Our goal is an effective electron mass of 0.532 mₑ, within 0.020 mₑ, among 9 crystals of three elements. We compute the effective electron mass of one candidate after another with PBEsol in SIESTA. The table lists the band gap of every candidate, taken from earlier calculations.

| candidate | band gap (eV) |
|---|---|
| YAlN2 (P4/mmm) | 0.4 |
| Zn3CdS4 (P3m1) | 1.6 |
| MgIn2O4 (spinel) | 1.8 |
| Al5Sb2As3 (R3m) | 0.6 |
| ScPS4 (I-4) | 1.2 |
| Ga3InP4 (P-43m) | 1.2 |
| LiLaO2 (R-3m) | 3.1 |
| Cu4I3Br (P-43m) | 1.3 |
| Pb4Se3S (P-6m2) | 1.1 |

Among crystals of three elements, a larger band gap mostly goes with a larger effective electron mass, according to earlier results. This guides our next pick. The first candidate is Pb4Se3S. It gives 0.235 mₑ. Since the value lies below the target, we move to a larger band gap and take Zn3CdS4, at 1.6 eV. It yields 0.167 mₑ. Contrary to the rule of thumb, Zn3CdS4 takes us further from the target. Clearly, the band gap is not all that counts. We need a higher value, so we choose MgIn2O4, with a larger band gap of 1.8 eV. Its result is 0.234 mₑ. Too low. A larger band gap should help, so we try LiLaO2 (3.1 eV) and get 0.536 mₑ. The result lies within the tolerance of the target, which makes this the crystal we seek.